At what strain along [11-20] under uniaxial stress does the mean nearest-neighbour distance of Zr5AgSb3 (P6_3/mcm) reach 2.9193 Å within 0.0010 Å? Runs with PET-OMat-S in UPET settle this. Calculations are available only at -1.6, -0.8, 0, +0.8 and +1.6 %, so the answer must be chosen from these settings.

A first calculation at 0 % yields 2.9129 Å. It is known that stretching a crystal usually moves its atoms apart. The present value is too low, so the search moves to +0.8 % and obtains 2.9161 Å. The last two points, joined by a straight line, meet the target at roughly +1.60 %. The closest available setting is +1.6 %, with a result of 2.9191 Å. This agrees with the target of 2.9193 Å within the tolerance, so the search ends after three runs.

The table that follows gives each run in turn, from first to last.

```
strain (%)  mean nearest-neighbour distance (Å)
0                                        2.9129
0.8                                      2.9161
1.6                                      2.9191
```